Candidates: 8 crystals that contain selenium. Wanted: a minimum direct gap of 1.9 eV, tolerance 0.1 eV. The minimum direct gap is computed candidate by candidate with r2SCAN+D3(BJ) in VASP 6.6.1. Geometry relaxation was done separately, using LDA.

The mean atomic mass is already known for every candidate:

| candidate | structure | mean atomic mass (u) |
|---|---|---|
| Zn6Te2SeS3 | P3m1 | 69 |
| Pb4Te3Se | P-43m | 161 |
| Cd2TeSe | P3m1 | 108 |
| Cd4Te3Se | P-43m | 114 |
| Mg6Te2SeS3 | P3m1 | 48 |
| Mg4Te3Se | P-43m | 70 |
| Cd6Te2SeS3 | P3m1 | 92 |
| Zn4Te3Se | P-43m | 90 |

Known trend for crystals that contain selenium: as mean atomic mass rises, minimum direct gap mostly falls. The choice of candidates follows this.

Starting candidate: Cd2TeSe, with 0.8 eV. Too low. So the next pick has a lower mean atomic mass. Zn6Te2SeS3, with 69 u, gives 1.0 eV. The result is below the target. Mg6Te2SeS3 has a lower mean atomic mass (48 u) and is tried next. It gives 2.1 eV. Search ended without a match. From the results so far and the search rule, the wanted crystal should have a mean atomic mass between 48 u and 69 u. No untried candidate has a mean atomic mass in that range. Closest result: Mg6Te2SeS3, at 2.1 eV.